Here we search for the biaxial strain in the (001) plane at which the in-plane stress of Si4GeSnC4 (Imm2) equals -5.3 GPa to within 0.5 GPa, using GFN1-xTB in tblite 0.8.0. The settings we can compute are limited to -2, -1, +1 and +2 %.

To begin with, we calculate at -1 % and get -2.6 GPa. So far the result is too high. We know that more stretching needs more tensile stress, and that points the search toward -2 %. The run with -2 % gave -5.4 GPa. With that, the result is within the tolerance and the search is done. To hit -5.3 GPa exactly, interpolation between the runs points to about -1.96 %.